We want to find, among 9 crystals that contain oxygen, one with a minimum direct gap of 3.8 eV (within 0.2 eV). Each candidate is calculated in turn using HSE06 in Quantum ESPRESSO. The atomic positions and cell shapes were taken from a prior PBEsol relaxation.

The mean atomic mass is already known for every candidate, as listed below.

| candidate | structure | mean atomic mass (u) |
|---|---|---|
| BaO | rock salt | 76.7 |
| TiO2 | P4_2/mnm | 26.6 |
| SiO2 | P6_322 | 20.0 |
| BaCaTi2O6 | Imm2 | 36.9 |
| BaSrTi2O6 | Imm2 | 41.7 |
| Rb2O | rutile | 62.3 |
| BaO2 | Cmcm | 56.4 |
| CaTiO3 | R3m | 27.2 |
| MgSiO3 | R-3 | 20.1 |

To choose the next candidate, it helps that for crystals that contain oxygen a higher mean atomic mass has mostly gone with a smaller minimum direct gap in earlier results. The first candidate, BaSrTi2O6, gives 3.5 eV. The value is below the target. A crystal with a lower mean atomic mass is needed, so I took BaCaTi2O6 (mean atomic mass of 36.9 u), and it gives 3.8 eV. With this result the crystal counts as a match for 3.8 eV, and no further candidates need to be checked.